Search over pressure for a prescribed lattice parameter c of Si7C (P3m1)

We sought the pressure at which the lattice parameter c of Si7C (P3m1) reaches 11.9579 Å, within 0.0100 Å, using MEAM calculations in LAMMPS. Runs are available at 0, 1.5, 3 and 6 GPa and at no other settings.

At 0 GPa, the calculated value is 12.1676 Å. The current value is too high. As pressure usually shortens the lattice parameters, the appropriate next setting is 1.5 GPa, and this yields 12.1111 Å. A linear estimate based on the last two points places the target near 5.6 GPa. We therefore ran at 6 GPa, the closest setting available, and obtained 11.9571 Å. This meets the target within the tolerance, and the search is therefore complete.